### Search among titanium vacancies for a target defect formation energy

Among 11 titanium vacancies, one with a defect formation energy of 1.98 eV, within 0.20 eV, was sought. Candidates were calculated one after another with PBEsol in the unnamed code.

Each candidate's outward shift of the neighbours, as obtained in earlier calculations, is given in the following table.

```
candidate   crystal structure                                                                               defect  mean outward shift of neighbours (Å)
Zr2HfTi2N5                 Cm                                           Ti vacancy (site 1 of 2), cell of 29 atoms                                 0.119
ZrTi3O8                  Cmmm                                           Ti vacancy (site 2 of 2), cell of 23 atoms                                 0.144
HfTi5N6                  C2/m                                           Ti vacancy (site 2 of 3), cell of 23 atoms                                 0.069
TiPdSi2                Pmc2_1                                                         Ti vacancy, cell of 31 atoms                                -0.078
Ti3MoSi4                 Pmmm  Ti vacancy (site 3 of 3), −1.5% biaxial strain in the (010) plane, cell of 31 atoms                                -0.073
TiTaNb2C4                P2/m                                                         Ti vacancy, cell of 31 atoms                                 0.054
TiGe2                    Fddd                                                         Ti vacancy, cell of 35 atoms                                -0.045
TiO                      C2/m                                           Ti vacancy (site 2 of 3), cell of 29 atoms                                 0.059
Ti3SeS5                     –                                    Ti vacancy (next to 6 S), sheet, cell of 26 atoms                                 0.279
TiBe3                    R-3m                                          Ti vacancy (16-fold site), cell of 35 atoms                                -0.001
ZrHfTi4N6                C2/m                                           Ti vacancy (site 1 of 2), cell of 23 atoms                                 0.080
```

The search drew on earlier results for titanium vacancies, in which a larger outward shift of the neighbours mostly coincided with a higher defect formation energy.

For the Ti vacancy in ZrHfTi4N6, the first candidate, the result was 3.84 eV.

The result lay above the target. The next candidate, the Ti vacancy in TiTaNb2C4, had a smaller outward shift of the neighbours (0.054 Å) and gave 6.11 eV.

The Ti vacancy in TiTaNb2C4 did not follow the rule of thumb: its result moved away from the target. Factors besides the outward shift of the neighbours played a part, and further candidates were calculated. Since the value exceeded the target, the Ti vacancy in Ti3MoSi4 was chosen for its smaller outward shift of the neighbours of -0.073 Å. Its result was 2.01 eV.

This crystal met the target, so the search stopped here.